For Fe3Ni2Pd (C2/m), we seek the biaxial strain in the (001) plane at which the volume per atom comes to 12.21 Å³ within 0.03 Å³, using EAM calculations in LAMMPS. Calculations are available only at -2, -1, 0, +1 and +2 %, so the answer must be chosen from these settings.

The search begins at +1 % with a value of 12.15 Å³.

The value so far is too low. Since stretching a crystal usually gives it more volume, the next run uses +2 %, which gives 12.30 Å³.

With 12.21 Å³ lying between the results for the adjacent settings +1 % and +2 %, and neither result within the tolerance, no setting qualifies. The result for +1 %, 12.15 Å³, is the closest. Linear interpolation suggests about +1.4 % as the setting that would reach the target.